## SrMg2As2 (P-3m1): steering its band gap with the thickness of a film with (10-11) faces

At which thickness of a film with (10-11) faces does the band gap of SrMg2As2 (P-3m1) reach 2.327 eV, to within 0.007 eV? Calculations with HISS in the unnamed plane-wave code answer the question. The atomic positions and cell shapes were taken from HSE06 relaxations done beforehand. The available runs cover 6.8, 10.1, 13.5 and 16.9 Å and nothing in between.

The first run, at 6.8 Å, gives 2.470 eV. An extreme setting was tried first, and the result was too high. The settings on the far side of it do not exist, so the search turns to 13.5 Å. This run gives 2.356 eV. The direction was right, but the step was too short. A run at 16.9 Å, further along, yields 2.323 eV. The value meets the target of 2.327 eV within the tolerance. The search is complete after three runs.